### Ru4Si3Ge (R3): setting transverse strain by strain along [0001] under uniaxial stress

At which strain along [0001] under uniaxial stress does Ru4Si3Ge (R3) reach a transverse strain of 0.17 %, within 0.03 %? Runs with PBE in VASP 6.6.1 answer this. Only -1.5, -0.75, +0.75 and +1.5 % are open for calculation.

First run at -1.5 % gives 0.36 %. As a crystal that is stretched in one direction usually shrinks across it, a value that is too high calls for a step toward +0.75 %. That run gives -0.18 %. Straight-line estimate: -0.71 %. Next run at -0.75 %, the nearest available, returns 0.18 %. Close enough to the target of 0.17 %. Search finished.

Below is each run from this entry, listed in the order it was made.

```
strain (%)  transverse strain (%)
-1.5                         0.36
0.75                        -0.18
-0.75                        0.18
```